For KI (rock salt), the question is which pressure gives a density of 3.932 g/cm³ within 0.030 g/cm³. It is answered with PBEsol calculations, run in Quantum ESPRESSO. Only the settings 0, 1, 2, 3 and 4 GPa are available for runs.

At 0 GPa, the first run yields 3.237 g/cm³. Here the value is too low, and pressure raises the density. This points to 1 GPa as the next setting, which yields 3.460 g/cm³.

A linear estimate from the last two results places the target near 3.1 GPa, so the next run is at 3 GPa, the closest setting. It gives 3.796 g/cm³. The last two results, joined by a straight line, reach the target at about 3.8 GPa. A run at 4 GPa, the nearest setting, gives 3.933 g/cm³. The target, 3.932 g/cm³, is reached within the tolerance, so the search ends.